In this exercise, we look for the pressure at which TaAlCo (Cmmm) has a lattice parameter a of 3.814 Å, to within 0.002 Å. The calculations use PBE in SIESTA. You can only run the calculation at the following settings: 0, 1.5, 3 and 4.5 GPa.

Starting at 0 GPa, we obtain 3.838 Å. So far the value is too high. Since pressure usually shortens the lattice parameters, the next run uses 1.5 GPa, which gives 3.825 Å. Drawing a straight line through the last two results, we expect the target at about 2.8 GPa. We run at the closest available setting, 3 GPa, and get 3.814 Å. The result is within the tolerance, and the search is finished after three runs.